### SrSnO3 (I4/mcm): adjusting the pressure to reach a set lattice parameter a

Using SIESTA and LDA, we search for the pressure at which SrSnO3 (I4/mcm) reaches a lattice parameter a of 5.54 Å within 0.01 Å. Calculations are available only at the following settings: 0, 1.5, 3 and 6 GPa.

A first calculation at 0 GPa returns 5.61 Å. Physics tells us that pressure usually shortens the lattice parameters. With the current value too high, the search moves to 3 GPa, which gives 5.58 Å. From a linear estimate based on the last two results, the target lies near 7.0 GPa. At 6 GPa, the closest setting, the result is 5.54 Å. This is within the tolerance, so the search ends.

All of the runs discussed in the steps above are summarised in the table that follows, in the order they were made.

<table>
<tr><th>pressure (GPa)</th><th>a (Å)</th></tr>
<tr><td>0</td><td>5.61</td></tr>
<tr><td>3</td><td>5.58</td></tr>
<tr><td>6</td><td>5.54</td></tr>
</table>